Target: lattice parameter a of CdCuPb2O4 (P4/mmm) equal to 3.788 Å, tolerance 0.004 Å. Variable: pressure. Method: MACE-MPA-0. Program: MACE. Runs are available only at the following settings: 0, 1.5, 3 and 6 GPa.

First run: setting 0 GPa, result 3.824 Å. Because pressure usually shortens the lattice parameters, and the value obtained so far is too high, the search moves to 3 GPa. This run gives 3.779 Å. A setting between 0 GPa and 3 GPa is required, so the next run is at 1.5 GPa. The value obtained is 3.800 Å. Since the target of 3.788 Å lies between the results for the adjacent settings 1.5 GPa and 3 GPa, and neither is within the tolerance, the search stops here. Best result: 3 GPa, with 3.779 Å. The straight line joining both results crosses the target at roughly 2.4 GPa.